We search 15 crystals that contain yttrium for a crystal whose maximum zone-centre phonon frequency without LO shift is 530 cm⁻¹ to within 20 cm⁻¹. Each candidate is calculated separately with PBEsol, using GPAW 26.7.0. The bulk modulus of each candidate is known from earlier calculations and is listed in the table below.

| candidate | structure | bulk modulus (GPa) |
|---|---|---|
| YAlN2 | P3m1 | 138.6 |
| LuYO3 | P3m1 | 157.2 |
| NaYSO | Pmm2 | 30.6 |
| Y4As2Se3 | P-6m2 | 60.9 |
| YPtBi | half-Heusler | 99.0 |
| YSc2N3 | Immm | 193.4 |
| YGaPb | P-62m | 60.6 |
| YAlO3 | P3m1 | 101.4 |
| YTe | rock salt | 69.6 |
| YZn | CsCl type | 66.8 |
| RbYTeO | Pmm2 | 29.2 |
| LuYF6 | P2/m | 88.5 |
| YSe | rock salt | 88.2 |
| YAl3 | Cu3Au type | 81.6 |
| Y2O3 | P-3m1 | 151.8 |

The choice is guided by earlier results for crystals that contain yttrium, in which a higher bulk modulus mostly goes with a higher maximum zone-centre phonon frequency without LO shift.

LuYF6 is the first candidate. Its result is 462 cm⁻¹. This is too low, so we move to a crystal with a higher bulk modulus: YPtBi, with 99.0 GPa. It gives 165 cm⁻¹. This goes against the rule: YPtBi is further from the target, not closer. The bulk modulus evidently does not decide everything, and the search goes on. Since the result is below the target, the next candidate should have a higher bulk modulus. We choose YSc2N3 (193.4 GPa), which gives 548 cm⁻¹. With this result inside the tolerance, the search stops here, after three runs.